At which biaxial strain in the (11-20) plane does the density of TiRu2BiO6 (R3) come to 7.773 g/cm³, within 0.005 g/cm³? Calculations with MACE-MPA-0 in MACE answer this. The settings that can be run are 0, +1, +2 and +3 %, and nothing in between.

At 0 %, the first run gives 7.782 g/cm³. So far the result is too high, and it is known that stretching a crystal usually lowers its density. The search therefore continues with +2 % and obtains 7.724 g/cm³. The target lies between the results at 0 % and +2 %, so the next run is at +1 %, between the two. It gives 7.757 g/cm³. The search ends without a match. The settings 0 % and +1 % are next to each other among those available, and 7.773 g/cm³ falls between their results, but neither result is within the tolerance. The nearest is 0 % at 7.782 g/cm³, and a linear interpolation puts the target at roughly +0.4 %.